Target: a density of 7.022 g/cm³ for Zr5CN4 (R-3m), within 0.010 g/cm³. Setting varied: biaxial strain in the (10-10) plane. Each run is calculated with PET-OMat-S in UPET. The workflow accepts -0.8, 0, +0.8 and +1.6 % as settings and no others.

The first run, at 0 %, gives 7.056 g/cm³.

It is known that stretching a crystal usually lowers its density. As the value so far is too high, +1.6 % is the appropriate next setting. It yields 6.914 g/cm³.

Between 0 % and +1.6 % the result crosses the target, so +0.8 % is tried next and gives 6.985 g/cm³.

Between 0 % and +0.8 % the result passes the target of 7.022 g/cm³, but both values stay outside the tolerance and no further setting is available. The best result is 7.056 g/cm³, at 0 %. A straight line through the two results reaches the target at about +0.38 %.